# Screening films that contain phosphorus for a target ionisation energy

Using VASP with PBE, I determine which of 9 films that contain phosphorus has an ionisation energy of 5.17 eV, to within 0.02 eV, by calculating one candidate after another.

The table below lists the band gap of each candidate, taken from earlier calculations.

| candidate | crystal structure | film | band gap (eV) |
|---|---|---|---|
| HgSnPN(11-20) | P3m1 | 7.9 Å | 0.639 |
| Ga2In3As2P3(010) | Cm | 4.1 Å | 1.755 |
| Ga4In2AsP4N(100) | – | 8 Å, N at the surface | 0.963 |
| RuP4(001) | P-1 | 11.7 Å | 0.245 |
| AlGa5P6(010) | Cm | 17.5 Å | 1.138 |
| Ga5As3P2(11-20) | R3m | 8.0 Å | 1.152 |
| Ga5Sb2As2P(100) | Imm2 | 8.3 Å | 0.938 |
| AlIn2SbP2(010) | Imm2 | 8.6 Å | 0.623 |
| Ga4InAs2P3(11-20) | R3m | 4.0 Å | 1.766 |

In earlier results for films that contain phosphorus, the ones with a larger band gap have mostly shown a higher ionisation energy. This guides which candidate I try next. Run 1: AlGa5P6(010), with an ionisation energy of 5.39 eV. With the result above the target, I go to a smaller band gap and calculate AlIn2SbP2(010) (0.623 eV). It gives 4.62 eV. A straight line through the last two results puts the target at a band gap of about 0.991 eV. Among the remaining candidates, Ga4In2AsP4N(100) comes nearest (0.963 eV). It gives 5.18 eV. This is the crystal sought. The search is complete.